The task is to find, among 8 crystals with the half-Heusler structure, a crystal with a mean nearest-neighbour distance of 2.507 Å, give or take 0.020 Å. Calculations with PET-OMat-S, carried out in UPET, are made for one candidate after another.

We already have the mean atomic mass for all candidates, and it is listed below.

| candidate | mean atomic mass (u) |
|---|---|
| LiCdAs | 64.76 |
| NbFeBi | 119.24 |
| LaPtSb | 151.92 |
| CoCuPt | 105.85 |
| LiCdN | 44.45 |
| LiCdP | 50.11 |
| MnPtSn | 122.91 |
| MgAgSn | 83.63 |

In earlier results for crystals with the half-Heusler structure, a higher mean atomic mass has mostly been accompanied by a larger mean nearest-neighbour distance. We use this trend to decide which of the candidates to examine.

Our first calculation is for LaPtSb, and it returns a mean nearest-neighbour distance of 2.971 Å.

Since the value lies above the target, we turn to a crystal with a lower mean atomic mass, namely LiCdAs with 64.76 u, and obtain 2.747 Å.

Because the last value is too high, the next candidate should have a lower mean atomic mass. LiCdN, at 44.45 u, is chosen and yields 2.335 Å.

From the last two points, a straight line reaches the target at a mean atomic mass of about 52.93 u. We therefore calculate LiCdP, whose mean atomic mass of 50.11 u is closest, and obtain 2.654 Å.

At this point the search comes to an end without finding the crystal it was after. Both the guiding rule and the earlier results indicate a mean atomic mass between 44.45 u and 50.11 u, but among the candidates not yet tried there is none whose mean atomic mass lies between these bounds. The closest of the computed values was that of LiCdP, namely 2.654 Å.